Search among crystals that contain indium for a specified volume per atom

From a set of 10 crystals that contain indium, a crystal with a volume per atom of 21.9 Å³ (tolerance 0.3 Å³) is sought. The calculations are carried out with PBE in VASP, for one candidate at a time. The following table lists the candidates together with their mean atomic mass, which is already known.

| candidate | structure | mean atomic mass (u) |
|---|---|---|
| In2As | cubic Laves | 101.52 |
| AlIn3Sb2N2 | P4mm | 80.37 |
| In6O | Cm | 100.70 |
| In2SbN3 | P4/mmm | 65.57 |
| In3As | Cmmm | 104.85 |
| ZrIn2Te2 | P-6m2 | 115.21 |
| In4Fe | Im-3m | 103.03 |
| In3As | I4/mmm | 104.85 |
| InSb | I4/mmm | 118.29 |
| InP | CsCl type | 72.90 |

For crystals that contain indium, previous results show a tendency for the volume per atom to be larger where the mean atomic mass is higher. This is used to guide the search. In4Fe is taken as the starting candidate, and its volume per atom is found to be 23.8 Å³. With the value too high, In6O is chosen next for its lower mean atomic mass of 100.70 u. The calculation returns 24.8 Å³. The result for In6O moved away from the target, contrary to the rule of thumb, which shows that the mean atomic mass alone does not decide the outcome. The search continues. With the value too high, InP is chosen next for its lower mean atomic mass of 72.90 u. The calculation returns 20.5 Å³. Linear estimation from the two latest results points to a mean atomic mass near 81.95 u. The remaining candidate closest to this is AlIn3Sb2N2 (80.37 u), for which the result is 22.0 Å³. With this result inside the tolerance, the crystal sought has been found after four runs.